Selecting one of the crystals that contain rhodium by its mean nearest-neighbour distance

To find a mean nearest-neighbour distance of 2.50 Å, within 0.02 Å, among 11 crystals that contain rhodium, I ran LDA calculations in VASP 6.6.1 for one candidate after another. The mean atomic mass is already known for all candidates:

```
candidate,mean atomic mass (u)
Al3Rh (Cu3Au type),46.0
LaRhSi3 (I4mm),65.2
RhSn2 (fluorite),113.4
CoRh (Cmmm),80.9
BaRh2As2 (I4/mmm),98.6
HfRh3 (Cu3Au type),121.8
AlCuRh (half-Heusler),64.5
Fe3Rh (R-3m),67.6
HfRhGe (P-62m),118.0
Rh2Bi2O7 (Fd-3m),66.9
NaRhO2 (R-3m),39.5
```

For crystals that contain rhodium, previous results indicate that the mean atomic mass and the mean nearest-neighbour distance tend to rise together: where the mean atomic mass is higher, the mean nearest-neighbour distance is mostly larger as well. This informs the order of candidates.

1. For the first candidate, Fe3Rh, the mean nearest-neighbour distance comes out as 2.46 Å.
2. The value is too low. Moving to a higher mean atomic mass, the next candidate was CoRh, with 80.9 u, and it gave 2.49 Å.

With this result, the crystal sought has been found, after two runs.